### Picking out one of the crystals of three elements by its maximum atomic spin moment

Here we search 9 crystals of three elements for one whose maximum atomic spin moment comes to 4.0 μB within 0.2 μB. Calculations with PBE+U in VASP are run for one candidate at a time.

Earlier calculations already give the volume per atom of each candidate, as listed in the following table.

| candidate | volume per atom (Å³) |
|---|---|
| ZrNiO3 (R-3) | 11.70 |
| EuRuC2 (Cmcm) | 15.42 |
| Gd3ZrBi5 (P6_3/mcm) | 29.00 |
| Rb3Mn2F9 (P6_3/mmc) | 17.65 |
| V2CdO5 (Pmmn) | 13.26 |
| La8Mn4O17 (C2) | 14.28 |
| Mn2NiF6 (P4_2/mnm) | 12.94 |
| Gd3Zn7Au4 (Immm) | 19.31 |
| Na16Eu6C (Im-3m) | 37.83 |

Earlier results for crystals of three elements show that those with a larger volume per atom mostly have a larger maximum atomic spin moment. We used this to guide our choice of candidates.

We start with Gd3ZrBi5. Its maximum atomic spin moment is 7.0 μB. This is too high, so we next take a crystal with a smaller volume per atom: Rb3Mn2F9, whose volume per atom is 17.65 Å³. It gives 4.0 μB. So this is the crystal that was sought, and the search ends at this point.